The aim is to find, among 9 crystals of space group P4/nmm, one with a volume per atom of 21.02 Å³ (tolerance 0.30 Å³). Each candidate is calculated in turn with PBEsol+D3(BJ) in VASP 6.6.1. The mean atomic mass of each candidate is already known:

\begin{tabular}{lr}
\hline
candidate & mean atomic mass (u) \\
\hline
SnO & 67 \\
LaBiSe2O & 104 \\
ZnSe & 72 \\
CuI & 95 \\
CuO & 40 \\
BiClO & 87 \\
TiSe & 63 \\
Ta2Se & 147 \\
LuIO & 106 \\
\hline
\end{tabular}

For crystals of space group P4/nmm, previous results show a trend: higher mean atomic mass, mostly larger volume per atom. The choice of candidates follows it. I started with ZnSe. Result: 20.06 Å³. That is below target. Next is BiClO, with a higher mean atomic mass of 87 u. Result: 17.67 Å³. The result for BiClO moved away from the target, against the rule of thumb, so mean atomic mass is not the only factor. Since the value is too low, a higher mean atomic mass is needed. LuIO, with 106 u, gives 20.97 Å³. That is close enough to 21.02 Å³ to be within the tolerance, so this crystal is the one sought.